## Search for a target effective electron mass among crystals of space group R-3m

We sought the crystal among 13 crystals of space group R-3m whose effective electron mass is 0.41 mₑ, within 0.01 mₑ. The effective electron mass was calculated for one candidate at a time with GLLB-SC in GPAW 26.7.0. All structures were first relaxed with PBEsol, a method other than the one used here.

The table below lists the band gap of each candidate, taken from earlier calculations.

| candidate | band gap (eV) |
|---|---|
| GeC | 0.845 |
| AgBiS2 | 1.278 |
| NaSbTe2 | 1.396 |
| Si3Ge3N8 | 4.497 |
| NaGaO2 | 6.035 |
| Zr3Si3N8 | 2.637 |
| ScAlN2 | 2.327 |
| InAgO2 | 1.339 |
| Sr2PCl | 3.233 |
| Ca2PBr | 3.158 |
| Ca2PCl | 3.057 |
| Ba2PCl | 2.778 |
| MgCdSe2 | 1.700 |

Among crystals of space group R-3m, a larger band gap mostly goes with a larger effective electron mass, according to earlier results. We use this to guide the search.

For the first candidate, Ca2PCl, the effective electron mass came out as 0.50 mₑ. With the result above the target, we turned to MgCdSe2, whose band gap of 1.700 eV is smaller. It yielded 0.26 mₑ. From the last two results, a linear estimate puts the target at a band gap of roughly 2.548 eV. Among those left, Zr3Si3N8 is nearest with 2.637 eV. It yielded 0.60 mₑ. A straight line through the last two results puts the target at a band gap of about 2.113 eV. Of the remaining candidates, ScAlN2 comes nearest, at 2.327 eV, and it gave 0.42 mₑ. It is therefore the crystal that was looked for. The search required four runs.